For MgZn4O5 (I-4), we look for the biaxial strain in the (001) plane that brings the in-plane stress to 1.8 GPa, allowing a deviation of 0.2 GPa, and we do so by running PBEsol calculations in VASP. The calculations, however, can be carried out only at -2, -1, +1 and +2 %, so any answer has to come from among these settings.

The search opens with a run at −1 %, which gives −1.0 GPa. So far the result is too low. Physics tells us that more stretching needs more tensile stress, and following that hint we move to +2 %, where the value comes out at 1.8 GPa. Since this is within the tolerance of the target, the search ends at this point.